For SrRuO3 (I4/mcm), the biaxial strain in the (001) plane is sought at which its mean nearest-neighbour distance comes to 2.080 Å, within 0.001 Å, by means of r2SCAN calculations performed with VASP 6.6.1. Calculations are available only at -3, -2, -1 and 0 %, so the answer can be given only in terms of these settings.

The first setting tried is 0 %, which gives 2.102 Å. The value obtained so far is too high, and since stretching a crystal usually moves its atoms apart, the next run was placed at −1 %, which gave 2.094 Å. A straight line through the last two runs reaches the target at about −2.7 %. The nearest available setting is −3 %, which gives 2.080 Å. With this value inside the tolerance, the search is complete, having taken three runs in total.